# Progress on finding a wanted ionisation energy among films that contain tantalum

We search 12 films that contain tantalum for one with an ionisation energy of 7.248 eV, within 0.080 eV, and calculate the ionisation energy with PBE0@PBE in GPAW for one candidate at a time. Before these calculations, PBEsol relaxes all crystal structures.

Earlier calculations provide the band gap of each candidate, listed below.

```json
[
  {"candidate": "Ta2O5(010)", "crystal structure": "Cmmm", "film": "13.0 Å", "band gap (eV)": 3.45},
  {"candidate": "LaTaO4(010)", "crystal structure": "C2/c", "film": "17.1 Å", "band gap (eV)": 6.48},
  {"candidate": "TaAlO4(010)", "crystal structure": "Pbcn", "film": "11.3 Å", "band gap (eV)": 6.05},
  {"candidate": "Li4TaAlO6(010)", "crystal structure": "Amm2", "film": "10.3 Å", "band gap (eV)": 5.95},
  {"candidate": "TaAgO3(11-20)", "crystal structure": "R-3c", "film": "5.5 Å", "band gap (eV)": 4.53},
  {"candidate": "LiTaO3(11-20)", "crystal structure": "R3c", "film": "10.3 Å", "band gap (eV)": 6.05},
  {"candidate": "YTaO4(010)", "crystal structure": "P2/c", "film": "16.3 Å", "band gap (eV)": 6.75},
  {"candidate": "NaTaO3(11-20)", "crystal structure": "R3c", "film": "8.2 Å", "band gap (eV)": 5.41},
  {"candidate": "MgTa2O6(001)", "crystal structure": "P4_2/mnm", "film": "9.2 Å", "band gap (eV)": 5.32},
  {"candidate": "TaNO(001)", "crystal structure": "P2_1/c", "film": "7.7 Å", "band gap (eV)": 3.84},
  {"candidate": "LaTaSi2O8(100)", "crystal structure": "I-4m2", "film": "3.4 Å", "band gap (eV)": 4.54},
  {"candidate": "Li2TaNbO6(11-20)", "crystal structure": "R-3", "film": "10.3 Å", "band gap (eV)": 5.75}
]
```

The choice follows a trend from earlier results for films that contain tantalum: where the band gap is larger, the ionisation energy is mostly higher.

We start with YTaO4(010), which gives 9.229 eV.

Too high. We therefore turn to TaNO(001), whose band gap is smaller at 3.84 eV, and obtain 8.033 eV.

To bring the value down, we take Ta2O5(010), a crystal with a smaller band gap of 3.45 eV. The result is 7.210 eV.

This crystal meets the criterion, and the search closes.